Aim: among 8 crystals of space group R3m, find one with an isotopically pure lattice thermal conductivity at 300 K of 28 W/(m K), within 1 W/(m K). Candidates are calculated one by one with PET-OMat-S in UPET.

Known Debye temperature per candidate, taken from previous calculations:

```json
[
  {"candidate": "Al4SbAs2P", "elastic Debye temperature (K)": 366.5},
  {"candidate": "Cd5TeSeS3", "elastic Debye temperature (K)": 192.3},
  {"candidate": "Ga3B2P5", "elastic Debye temperature (K)": 527.1},
  {"candidate": "Al5SbAs3P", "elastic Debye temperature (K)": 372.0},
  {"candidate": "Ga5SbAs3P", "elastic Debye temperature (K)": 310.7},
  {"candidate": "B5SbAs3P", "elastic Debye temperature (K)": 631.7},
  {"candidate": "In5SbAs3P", "elastic Debye temperature (K)": 225.9},
  {"candidate": "Al4CdAs4Te", "elastic Debye temperature (K)": 305.7}
]
```

The choice of candidate relies on earlier results for crystals of space group R3m, in which a higher Debye temperature mostly came with a higher isotopically pure lattice thermal conductivity at 300 K. Starting with Ga5SbAs3P, the isotopically pure lattice thermal conductivity at 300 K comes out as 15 W/(m K). Being below the target, this result points to a crystal with a higher Debye temperature. Al4SbAs2P, whose Debye temperature is 366.5 K, gives 27 W/(m K). This crystal is the one sought. Search complete.